Which of 8 crystals that contain germanium has a formation energy of -0.2905 eV/atom? A deviation of up to 0.0200 eV/atom is accepted. The formation energy is computed with PBEsol in GPAW, for one crystal after another. The following table lists the volume per atom of each candidate. These values come from earlier calculations.

\begin{tabular}{lrr}
\hline
candidate & structure & volume per atom (Å³) \\
\hline
CoPdGe2 & Pmn2\_1 & 14.3 \\
ZrSi3Ge5Pb & P1 & 21.0 \\
Ni2SiGe & Pmm2 & 12.1 \\
SiGe & P6\_3mc & 21.4 \\
Ge9C & Imm2 & 20.4 \\
Ti2SiGe & Pmma & 16.9 \\
Ni2RuGe6 & P-3m1 & 15.7 \\
Ge4SnTe5 & Cm & 27.0 \\
\hline
\end{tabular}

Earlier results for crystals that contain germanium show that those with a larger volume per atom mostly have a higher formation energy. This guides the choice of candidates.

The search begins with ZrSi3Ge5Pb, which gives a formation energy of 0.1242 eV/atom.

The result lies above the target. The search moves to a smaller volume per atom. The next candidate is Ni2SiGe, with 12.1 Å³. It yields -0.3854 eV/atom.

The last two results define a straight line in volume per atom. This line meets the target near 13.8 Å³. CoPdGe2 is nearest to that, at 14.3 Å³, and gives -0.3631 eV/atom.

The value falls short of the target. A crystal with a larger volume per atom is chosen next: Ni2RuGe6, at 15.7 Å³. It gives -0.1979 eV/atom.

The interval for the wanted volume per atom is now bounded by 14.3 Å³ and 15.7 Å³. This interval follows from the results so far and the search rule. No untried candidate lies inside it, so the search ends here. In total, four runs were made. The nearest value came from CoPdGe2, at -0.3631 eV/atom.